We seek the biaxial strain in the (100) plane at which Hf3CoRu2B3 (Amm2) has a volume per atom of 12.59 Å³. A deviation of 0.02 Å³ is accepted. The volume per atom is calculated with PBEsol, using VASP. The choice of setting is limited. A run can be made at -1, 0, +1 and +2 % only.

At 0 %, the starting point, the value is 12.30 Å³. So far the result is too low. It is known that stretching a crystal usually gives it more volume. The search therefore moves to +1 %. The value there is 12.45 Å³.

On a linear estimate, the target lies at about +1.9 %. The nearest setting we can use is +2 %. There the value is 12.60 Å³. That value falls within the tolerance, and the search stops here.